## Search among crystals that contain lanthanum for a target formation energy

Among 11 crystals that contain lanthanum, a crystal with a formation energy of -3.17 eV/atom, to within 0.10 eV/atom, was sought. Candidates were calculated one after another with r2SCAN, using the unnamed code.

Values of the mean atomic mass, already known for every candidate, are given in the table below.

| candidate | structure | mean atomic mass (u) |
|---|---|---|
| LaNi2P2 | I4/mmm | 63.6 |
| LaSc2GaO6 | R3 | 39.5 |
| KLaTi2O6 | Amm2 | 37.0 |
| LiLaZrTiO6 | P2/m | 38.1 |
| La2AlRuO6 | P4/mmm | 50.2 |
| La2TaSbO8 | Cm | 59.0 |
| Sr2LaNbO6 | Fm-3m | 50.3 |
| LaLuO3 | R-3c | 72.4 |
| LaRh3B2 | P6/mmm | 78.2 |
| La2Ga5In5Co | I-4m2 | 96.9 |
| La3Pb | Cu3Au type | 156.0 |

Among crystals that contain lanthanum, a higher mean atomic mass had been found mostly to go with a higher formation energy in earlier results. The search made use of this trend.

Starting with La2Ga5In5Co, the calculation gave -0.33 eV/atom. Being too high, the result led to the choice of KLaTi2O6, a crystal with a lower mean atomic mass of 37.0 u, which yielded -3.35 eV/atom. A linear estimate based on the last two results gave a mean atomic mass of about 40.6 u. The candidate LaSc2GaO6, with 39.5 u, was closest and resulted in -3.34 eV/atom. Being too low, the result led to the choice of Sr2LaNbO6, a crystal with a higher mean atomic mass of 50.3 u, which yielded -3.15 eV/atom. This result identified the crystal that had been sought, after four runs.